**Screening crystals of space group Imm2 for a target density of states near the Fermi level**

Here we look for a crystal among 12 crystals of space group Imm2 with a density of states near the Fermi level of 0.94 states/eV per atom, within 0.03 states/eV per atom, calculating the density of states near the Fermi level with LDA in FLEUR candidate by candidate. The crystal structures were relaxed with PBEsol before these calculations.

Each candidate's mean atomic mass is already available, as listed here.

| candidate | mean atomic mass (u) |
|---|---|
| Ti2VCN2 | 31 |
| Ti2NbCN2 | 38 |
| VNiPt | 102 |
| CrW2CN2 | 77 |
| Ti2WCN2 | 53 |
| CoAg3 | 96 |
| GaIn2As2N | 77 |
| CoRu3 | 91 |
| Ca2MgHgPd | 82 |
| TaNbCrN3 | 61 |
| HfTiCrN3 | 53 |
| CrCoCu | 58 |

Among crystals of space group Imm2, a higher mean atomic mass has mostly gone with a higher density of states near the Fermi level in earlier results. That is a useful guide for picking the next candidate.

The first crystal calculated is Ti2VCN2. Its density of states near the Fermi level is 0.46 states/eV per atom.

Since the result is below the target, a crystal with a higher mean atomic mass comes next. CrCoCu, at 58 u, gives 0.96 states/eV per atom.

This is the crystal that was being looked for, so the search ends here.